**Screening crystals that contain strontium for a given effective hole mass**

Which of 10 crystals that contain strontium has an effective hole mass of 1.95 mₑ, within 0.04 mₑ? The effective hole mass is calculated with r2SCAN in VASP 6.6.1, one candidate at a time. The table below collects the minimum direct gap for every candidate, as found in earlier calculations.

| candidate | structure | minimum direct gap (eV) |
|---|---|---|
| SrZn2N2 | P-3m1 | 0.94 |
| Sr3Sn2O7 | I4/mmm | 3.46 |
| SrSc2HfO6 | P4/mmm | 2.04 |
| Sr2NbBiO6 | Amm2 | 3.81 |
| SrTiBi2O6 | R32 | 0.93 |
| Sr2ZrHfO6 | Fm-3m | 4.08 |
| SrCaZr2O6 | Cmmm | 3.91 |
| SrGaBO4 | Pnma | 4.42 |
| SrSe | rock salt | 3.24 |
| SrHfO3 | P4/mbm | 4.51 |

Earlier results for crystals that contain strontium show that those with a larger minimum direct gap mostly have a larger effective hole mass. This guides the choice of the next candidate. Candidate 1 is SrTiBi2O6. The calculation gives 0.57 mₑ. Too low, so a larger minimum direct gap is wanted next. SrGaBO4, with 4.42 eV, gives 1.96 mₑ. Since this lies within the tolerance, the search ends with this crystal.